From 13 films with (001) faces that contain oxygen, a crystal with a surface energy of 2.23 J/m², within 0.06 J/m², is to be found. Candidates are calculated singly with rigid-ion Morse in LAMMPS. Earlier calculations give the following values of mean nearest-neighbour distance for the candidates.

```
candidate     crystal structure    film  mean nearest-neighbour distance (Å)
SiO2(001)                rutile   6.7 Å                                 1.63
Mg2ZnO3(001)               Immm  13.5 Å                                 2.07
ZrTiO4(001)                C2/m  14.4 Å                                 1.92
SiGeO4(001)              P2_1/c   9.4 Å                                 1.73
MgSnO3(001)                C2/m  18.1 Å                                 1.98
GeO2(001)                rutile  11.6 Å                                 1.81
Ba2SnO4(001)             I4/mmm  20.2 Å                                 2.26
MgSn2O5(001)               Cmcm  15.3 Å                                 1.97
Al4SiO8(001)               C2/m  22.3 Å                                 1.73
MgZnO2(001)            I4_1/amd   8.5 Å                                 2.08
TiO2(001)              P4_2/mnm   7.4 Å                                 1.85
ZnSnO3(001)                C2/m   5.9 Å                                 1.95
MgZn2O3(001)               Immm   9.0 Å                                 2.03
```

For films with (001) faces that contain oxygen, earlier calculations indicate that the surface energy is mostly lower where the mean nearest-neighbour distance is larger. Candidates are selected with this in mind.

The search starts with MgZnO2(001), for which 1.06 J/m² is obtained.

Too low. A smaller mean nearest-neighbour distance is chosen next, that of GeO2(001) (1.81 Å), which yields 2.53 J/m².

A straight line through the last two results puts the target at a mean nearest-neighbour distance of about 1.87 Å. TiO2(001) comes nearest among those left (1.85 Å) and gives 2.25 J/m².

The search among the crystals ends here, since this one fulfils the condition.